Which of 13 films that contain aluminium reaches an electron affinity of 2.74 eV, to within 0.08 eV? Candidates are calculated in turn with PBE in ABINIT.

For each candidate, the band gap is known from earlier calculations and appears in the following table.

```
candidate           crystal structure    film  band gap (eV)
Al5Sb2P3(11-20)                   R3m   8.2 Å            0.9
Al2O3(110)                       C2/m   8.6 Å            3.2
Al2Ga3P5(11-20)                   R3m   5.8 Å            0.5
AlBN2(11-20)                      R3m   8.6 Å            2.5
AlGa3As2P2(010)                    Cm   8.0 Å            1.2
Ga3AlAs4(11-20)                  P3m1  10.1 Å            1.2
Al4GaP5(11-20)                    R3m   7.8 Å            1.4
ScAl2P3(11-20)                  P-6m2   3.6 Å            0.5
Al4C3(10-11)                     R-3m  11.5 Å            1.5
Al2Ga3As3P2(11-20)                R3m   8.0 Å            1.1
AlGa2B2P5(11-20)                  R3m   3.6 Å            1.4
AlP(110)                  zinc blende   9.7 Å            1.0
Sc2AlN3(001)                   I4/mmm  13.1 Å            0.2
```

Among films that contain aluminium, a larger band gap mostly goes with a smaller electron affinity, according to earlier results. The search uses this trend to pick the next candidate.

AlGa2B2P5(11-20) comes first and gives 4.07 eV.

This is too high, so a crystal with a larger band gap is next: AlBN2(11-20), with 2.5 eV. It gives 2.58 eV.

The value is too low, which points to a smaller band gap. The next candidate, Al4C3(10-11) at 1.5 eV, gives 2.79 eV.

With this result the crystal sought is found, and no further candidates are examined.